For Cu2ZnSnSe4 (I-4), the volume per atom should come to 22.56 Å³, within 0.01 Å³, and the task is to find the strain along [001] under uniaxial stress that does this. Calculations are made with PET-OMAD-S in UPET. Runs are possible only at the following settings: -2.25, -1.5, -0.75 and 0 %.

The run at 0 % comes out at 22.63 Å³. The value so far is too high. Since stretching a crystal usually gives it more volume, the next run moves to -1.5 %, which gives 22.56 Å³. This lies within the tolerance of the target, so the search ends here.